For AlGaO3 (Cm), the goal is a lattice parameter c of 6.0411 Å within 0.0200 Å, and PBEsol calculations in the unnamed plane-wave code are used to find the share of Al replaced by Sc that achieves it. Only the settings 0, 25, 50, 75 and 100 % were available for the calculations, and any answer must be drawn from them.

Starting at 25 %, the calculation returns 5.7599 Å. The result lies below the target, and with only one run the direction is unknown, so a second run follows at 0 %, giving 5.7202 Å. The previous step moved away from the target, so we turn to 50 %, on the opposite side, which yields 5.8972 Å. A straight line through the last two runs reaches the target at about 91 %. The nearest available setting is 100 %, which gives 6.0304 Å. The result falls within the tolerance, which ends the search after four runs.